**Search among crystals of space group R3 that contain oxygen for a prescribed Young's modulus**

The Young's modulus of 13 crystals of space group R3 that contain oxygen is computed candidate by candidate at the CHGNet 0.3.0 level in the chgnet package until a value of 92.11 GPa within 3.00 GPa is obtained.

The volume per atom of each candidate, as known from earlier calculations, is listed in the following table.

| candidate | volume per atom (Å³) |
|---|---|
| Hf2FeNiO6 | 11.786 |
| InNi2PO6 | 10.028 |
| Mg2TaMoO6 | 11.581 |
| ZrTiCoNiO6 | 11.143 |
| Ti3WPb3O12 | 18.381 |
| Cr3NiO6 | 10.097 |
| InFe2BiO6 | 12.305 |
| ScFeBi2O6 | 13.438 |
| TiRu2PbO6 | 12.090 |
| Li2TiMoO6 | 10.977 |
| ZrFe2PbO6 | 12.614 |
| CrFe3O6 | 10.529 |
| BaZrFe2O6 | 12.993 |

Candidates are selected on the basis that, for crystals of space group R3 that contain oxygen, earlier results mostly link a larger volume per atom with a lower Young's modulus.

The first candidate, InNi2PO6, yields a Young's modulus of 141.19 GPa. The result lies above the target, and the next candidate is therefore BaZrFe2O6, whose volume per atom is larger at 12.993 Å³. A value of 92.89 GPa is obtained. With this value, the target of 92.11 GPa is reached, and this crystal was taken as the answer after two runs.